# A target refractive index in crystals that contain indium

The goal: among 8 crystals that contain indium, find a refractive index of 2.022. Within 0.030 is fine. The refractive index comes from PBE, run in VASP, candidate by candidate.

Each candidate has a known minimum direct gap from earlier calculations. They are listed below.

| candidate | structure | minimum direct gap (eV) |
|---|---|---|
| Al5InN6 | R32 | 2.136 |
| AlInO3 | R32 | 2.634 |
| Sc2AlInN4 | P2/m | 1.500 |
| Y2GaInN4 | I-4m2 | 1.541 |
| Y2AlInN4 | I-4m2 | 1.747 |
| ScAlInN3 | P-3m1 | 1.441 |
| ScAl2InN4 | P3m1 | 1.598 |
| Al3InAs2P2 | Pmm2 | 1.340 |

In crystals that contain indium, earlier results link the two the other way round. A larger minimum direct gap mostly means a lower refractive index. We let that steer the choice.

The first run is Y2GaInN4, and it gives 3.054.

That's above the target. We go for a larger minimum direct gap: AlInO3, with 2.634 eV. Result: 2.041.

Good. This is the crystal we wanted.